The aim is to find the share of Te replaced by S at which the mean nearest-neighbour distance of TiTe2 (R3m) equals 2.48 Å, within a tolerance of 0.01 Å. The calculations use rVV10 in the unnamed plane-wave code. The set of settings at which calculations were possible is limited to 0, 33.3, 50, 83.3 and 100 %.

At 33.3 %, the initial run yields 2.60 Å.

This value is too high. Since a single run does not indicate in which direction to proceed, a second calculation is made at 0 %, which yields 2.82 Å.

The last two results, joined by a straight line, indicate a setting of about 51 %. The next run uses the closest available value, 50 %, and gives 2.56 Å.

The value approached the target without reaching it, so the setting is taken further, to 83.3 %, where the result is 2.48 Å.

Since this agrees with the target of 2.48 Å to within the tolerance, the search concludes after four runs.

The complete sequence of runs is given in the table that follows, beginning with the earliest.

```
share replaced (%)	mean nearest-neighbour distance (Å)
33.3	2.60
0	2.82
50	2.56
83.3	2.48
```